### ZrPbSeO2 (P4/mmm): setting the lattice parameter c with the pressure

The question here is at which pressure the lattice parameter c of ZrPbSeO2 (P4/mmm) reaches 5.399 Å, within 0.010 Å. We answer it with MACE-MPA-0 calculations in MACE. The available settings are limited to 0, 2.5, 5, 7.5 and 10 GPa.

The first run, at 0 GPa, gives 5.593 Å. Our current value is too high, and pressure usually shortens the lattice parameters. The search therefore moves to 5 GPa, which gives 5.457 Å. The last two runs, joined by a straight line, put the target at roughly 7.1 GPa. At 7.5 GPa, the closest setting to that, the result is 5.396 Å. This is close enough to the target, and no further runs are needed.